We look for a work function of 3.125 eV, within 0.050 eV, among 10 films that contain titanium. Each candidate is calculated separately. The method is PBE, the program VASP 6.6.1. The mean nearest-neighbour distance of every candidate is known from earlier calculations. Here they are.

| candidate | crystal structure | film | mean nearest-neighbour distance (Å) |
|---|---|---|---|
| Ti4Si3Sn(001) | – | 10 Å, Sn at the surface | 2.53 |
| TiCoMo2Si2(110) | – | 8 Å, Ti at the surface | 2.38 |
| HfTiSi2Ge2(110) | F222 | 6.5 Å | 2.53 |
| Hf2TiC3(10-10) | P-3m1 | 11.2 Å | 2.15 |
| TiMoCS(11-20) | P-6m2 | 8.0 Å | 2.15 |
| ZrTiN(010) | Cmmm | 11.5 Å | 2.15 |
| Ti5C2N3(010) | Immm | 4.3 Å | 2.07 |
| TiTa3NbC5(010) | Imm2 | 4.4 Å | 2.14 |
| TiNbCN(11-20) | R3m | 7.7 Å | 2.08 |
| TiNiSi2(100) | Pmn2_1 | 5.7 Å | 2.42 |

For films that contain titanium, earlier results link mean nearest-neighbour distance and work function. Where the mean nearest-neighbour distance is larger, the work function is mostly larger too. This helps us pick candidates.

Our first choice is TiNbCN(11-20). The calculated work function is 3.509 eV. The result is too high. A crystal with a smaller mean nearest-neighbour distance should help. We choose Ti5C2N3(010), at 2.07 Å, and get 3.092 eV. This crystal meets the target of 3.125 eV. The search ends after two runs.